The study seeks the strain along [001] under uniaxial stress at which Pb2TeSe (P4mm) has a density of 8.17 g/cm³, within 0.01 g/cm³. We run PBEsol in VASP to find it. Runs are available at -1, -0.5, 0, +0.5 and +1 % and at no other setting.

We start at 0 % and obtain 8.24 g/cm³. The value so far is too high. Since stretching a crystal usually lowers its density, the search moves to +0.5 %, which gives 8.21 g/cm³. A straight line through the last two runs reaches the target at about +1.17 %. The nearest available setting, +1 %, gives 8.18 g/cm³. This falls inside the tolerance, and no further run is needed.

The table below lists every run described above, in the order we carry them out.

| strain (%) | density (g/cm³) |
|---|---|
| 0 | 8.24 |
| 0.5 | 8.21 |
| 1 | 8.18 |